This search determines the isotropic strain that brings the shortest interatomic distance of InP (zinc blende) to 2.456 Å, within 0.006 Å. Calculations use r2SCAN and are performed in the unnamed plane-wave code. Runs are available only at the following settings: -4.11, -2.32, 0 and +0.67 %.

At +0.67 %, the calculated value is 2.575 Å. Because stretching the lattice lengthens the bonds, and the value obtained so far is too high, the search moves to 0 %. This run gives 2.558 Å. A straight line through the two most recent results crosses the target at approximately -4.02 %. Calculated at -4.11 %: 2.453 Å. The result agrees with the target of 2.456 Å within the tolerance. The search is complete after three runs.